Search over 12 sheets that contain lead. Target electron affinity: 3.25 eV within 0.07 eV. Each candidate is a separate rev-vdW-DF2 calculation in Quantum ESPRESSO 7.5.

The following table gives the mean nearest-neighbour distance of each candidate. All values come from earlier calculations.

```
candidate,form,mean nearest-neighbour distance (Å)
Pb2TeSe,single layer,2.954
AgPb4ClO4,2 layers,2.303
PbSe,4 layers,2.834
SnPbI6,single layer,2.951
PbBi2Te4,"parallel, Te over Te",3.141
BaSn2PbF8,single layer,2.233
PbPTe3,2 layers,2.611
PbCl2,"turned 180°, Cl over Cl",2.924
PbBr2,single layer,3.058
HgPbTe2,single layer,2.913
SnPbBr4,single layer,3.020
GePbS3,single layer,2.330
```

The search relies on earlier results for sheets that contain lead. In these, the electron affinity is mostly larger where the mean nearest-neighbour distance is larger. Candidate 1 is GePbS3. The calculated electron affinity is 3.89 eV. That is too high. Next comes a crystal with a smaller mean nearest-neighbour distance: BaSn2PbF8, at 2.233 Å. It gives 1.95 eV. The two latest results on a straight line point to a mean nearest-neighbour distance near 2.298 Å. Of the remaining crystals, AgPb4ClO4 is closest, with 2.303 Å. It gives 3.21 eV. This is the crystal that was looked for. The search ends here.